### Selecting among crystals that contain ruthenium by transverse speed of sound

Which of 14 crystals that contain ruthenium has a transverse speed of sound of 2.48 km/s, within 0.04 km/s? To answer this, the candidates are calculated one at a time with LDA in GPAW 26.7.0. Earlier calculations give the mean nearest-neighbour distance for every candidate. They are listed below.

```
candidate	structure	mean nearest-neighbour distance (Å)
TaRuWMo	F-43m	2.6962
TiTaRuW	F-43m	2.6849
RuGe	CsCl type	2.5786
ZrRu	CsCl type	2.7733
HfRu	CsCl type	2.7554
VRu	CsCl type	2.5527
RuSi	P2_13	2.3690
Al3Ru4Si	Im-3m	2.5412
TaNbRuW	F-43m	2.7184
TaRuW2	F-43m	2.7044
LuTiRu2	Heusler	2.7140
RuSi	CsCl type	2.5091
ScRu	CsCl type	2.7138
Ru2SiGe	Heusler	2.5460
```

For crystals that contain ruthenium, a larger mean nearest-neighbour distance mostly goes with a lower transverse speed of sound. The search uses this as a guide.

RuSi (P2_13) is the first candidate. Its transverse speed of sound is 3.63 km/s.

The result is too high. The next candidate is TiTaRuW, with a larger mean nearest-neighbour distance of 2.6849 Å. It gives 2.50 km/s.

This crystal fits. Two runs were made in all.